### Mean nearest-neighbour distance of KSnS2 (R-3m) as a function of strain along [0001] under uniaxial stress

For KSnS2 (R-3m), the mean nearest-neighbour distance depends on strain along [0001] under uniaxial stress. Which value gives 2.836 Å, within 0.001 Å? PBEsol calculations in VASP decide. We may pick from 0, +1, +2 and +3 %. No other setting can be run.

We start at +2 %. The result is 2.843 Å.
Our value is too high. Because stretching a crystal usually moves its atoms apart, the search moves toward +1 %. That run gives 2.840 Å.
The linear estimate from the last two runs is -0.3 %. Nearest to that is 0 %, which gives 2.836 Å.
That is close enough to 2.836 Å. The search stops after three runs.